Let's find the share of In replaced by Ga at which the film height of InS (single layer) hits 5.162 Å, within 0.030 Å. We use VASP with PBEsol for each run. The settings we can run are 0, 33.3, 50, 83.3 and 100 %, and those are the only ones available to us.

The first run is at 50 %, and it gives 4.909 Å.

That is too low, and from one run we can't tell which way to go. So we try 0 % as well, which gives 5.157 Å.

That is within the tolerance, and the search stops after two runs.